## Tuning the volume per atom of GeSnSeS3 (P1) through the biaxial strain in the (001) plane

To find where the volume per atom of GeSnSeS3 (P1) equals 28.2 Å³ within 0.1 Å³, we vary the biaxial strain in the (001) plane and calculate each setting with r2SCAN in the unnamed code. We compute this quantity only at -1.5, 0, +1.5 and +3 %.

At -1.5 %, the calculation yields 27.2 Å³.

So far the value is too low. The known trend that stretching a crystal usually gives it more volume points toward +1.5 %, and the run there produces 27.9 Å³.

A linear estimate from the last two runs puts the target near +2.8 %, so we run at +3 %, the closest available setting, and obtain 28.2 Å³.

With this value inside the tolerance around the target of 28.2 Å³, the search concludes.